The question was what share of Ga replaced by Al brings the lattice parameter a of GaN (P4_2/mnm) to 5.360 Å, give or take 0.009 Å. I searched for the answer with PBEsol in the unnamed code. Of all the settings, only 0, 25, 50, 75 and 100 % are open to me for runs.

Starting at 75 %, I got a value of 5.339 Å. That is too low, and from one run I couldn't tell which way to go, so I tried 100 % next. It gave 5.294 Å. This made things worse, so I went the other way, to 50 %, and found 5.383 Å. I could not find a setting within the tolerance. The target, 5.360 Å, lies between what I got for 50 % and for 75 %, which are next to each other in the list. 75 % is closer, with 5.339 Å, and linear interpolation suggests the target would be reached near 63 %.